**YCu (CsCl type): determination of the share of Y replaced by Sc required for a specified volume per atom**

We require the share of Y replaced by Sc that brings the volume per atom of YCu (CsCl type) to 18.68 Å³ (tolerance 0.20 Å³). Runs were made with GPAW at the PBEsol level. For this study, calculations are possible at 0, 25, 50, 75 and 100 % and at no other setting.

The first run, at 25 %, gives 19.23 Å³. Too high, and the direction is not yet known, so a second point was taken at 75 %, giving 17.46 Å³.

A straight line through the last two runs suggests 41 %. The nearest setting that can be used is 50 %, giving 18.35 Å³. Neither 25 % nor 50 % gives a result within tolerance, although the target of 18.68 Å³ lies between them and no setting sits between the two. The closer of the pair is 50 %, with 18.35 Å³. Interpolating linearly gives an estimate of about 41 %.